Finding the biaxial strain in the (0001) plane that gives Li2TaNbO6 (R3) a chosen volume per atom

For Li2TaNbO6 (R3), we look for the biaxial strain in the (0001) plane at which the volume per atom equals 11.32 Å³ within 0.02 Å³. Each run uses CHGNet 0.3.0 in the chgnet package. The calculations cover only the settings 0, +1, +2 and +3 %.

The search opens with a run at 0 %. It yields 11.04 Å³. The value so far is too low. Since stretching a crystal usually gives it more volume, the next run moves to +2 %, which gives 11.33 Å³.

Here the result reaches the target of 11.32 Å³ within the tolerance, and the search ends. The runs, interpolated, give 11.32 Å³ exactly at about +1.93 %.